Among 13 point defects in crystals that contain selenium, we look for one whose change in volume per atom equals 1.7 % within 0.1 %. UPET calculates the change in volume per atom at the PET-OMat-S+D3(BJ) level for one candidate at a time.

The table below lists the distance to the site's neighbours of each candidate from earlier calculations.

| candidate | crystal structure | defect | mean distance to neighbours (Å) |
|---|---|---|---|
| ZrSeS | C2/m | 8.33% N | 2.06 |
| InSe | P6_3/mmc | Sr-doped, cell of 32 atoms | 2.95 |
| Al3Tl3TeSe5 | Cm | Ti-doped, cell of 36 atoms | 2.57 |
| SnSeS | P3m1 | Sb-doped, +0.75% biaxial strain in the (0001) plane, cell of 27 atoms | 2.89 |
| MgAl2Se2S2 | R-3m | Bi-doped, −2.4% biaxial strain in the (0001) plane, cell of 28 atoms | 2.71 |
| Zn5CdTeSe5 | Cm | 10% Cu | 2.41 |
| MoSe2 | P6_3/mmc | Pd-doped, cell of 24 atoms | 2.60 |
| Al2TeSe | P3m1 | Ge-doped, cell of 32 atoms | 2.55 |
| Zr2SeS3 | P3m1 | 8.33% As | 2.67 |
| TiSn3Se5S3 | P3m1 | Sb-doped, cell of 36 atoms | 2.69 |
| Sb4Te3Se3 | P-1 | Sn-doped, cell of 30 atoms | 3.02 |
| Cd5Se2S3 | Cm | 25% Bi | 2.83 |
| Sn4Se3S5 | P3m1 | 16.7% Br | 2.95 |

Among point defects in crystals that contain selenium, those with a larger distance to the site's neighbours mostly have a larger change in volume per atom, according to earlier results. We use this to choose the next candidate.

Starting with Cd5Se2S3 with 25% Bi, we obtain 2.7 %. The result exceeds the target. We move to a smaller distance to the site's neighbours and take Ti-doped Al3Tl3TeSe5 (2.57 Å), which yields −0.9 %. The linear estimate from the last two results points to a distance to the site's neighbours near 2.76 Å. We take Bi-doped MgAl2Se2S2 (2.71 Å), the nearest of those left, and get 1.7 %. This crystal fits the target of 1.7 %, and the search stops here.